**Which of the crystals that contain ruthenium has the maximum atomic spin moment we want**

Here we have 13 crystals that contain ruthenium, and we want the one whose maximum atomic spin moment is 2.273 μB, give or take 0.060 μB. The maximum atomic spin moment of each candidate gets calculated with MS2 in VASP, one after the other. For the structures, we used ones already relaxed with PBEsol, a separate method from the one used here. The table below lists the density of states near the Fermi level of each candidate, known from earlier calculations.

```
candidate   structure  DOS within 0.2 eV of the Fermi level (states/eV per atom)
FeRu        CsCl type                                                       0.98
MnGa2Ru        P4/mmm                                                       0.44
Ba2TaRuO6      P4/mmm                                                       0.21
CoNiPtRu         Pmmm                                                       1.02
FeRu           P4/nmm                                                       0.95
Co3Cu2Ru         Pmmm                                                       0.81
Co3Ni3Ru2       P-4m2                                                       0.82
Co3Ni2Ru         Pmmm                                                       0.93
FeRu             R-3m                                                       0.95
AlRuSb2O6        C2/m                                                       0.22
Co3Au3Ru2        P4mm                                                       0.92
CoPtRu2Si4         Pm                                                       0.20
ZrRuPb2O6        Amm2                                                       0.20
```

Here is what guides the choice: among crystals that contain ruthenium, a higher density of states near the Fermi level mostly goes with a larger maximum atomic spin moment, going by earlier results.

Our first calculation is for Co3Ni3Ru2, which comes to 1.805 μB. The result lies below the target. The next candidate therefore has a higher density of states near the Fermi level, namely FeRu (CsCl type) at 0.98 states/eV per atom, and gives 2.259 μB. That matches 2.273 μB, so the search ends here after two runs.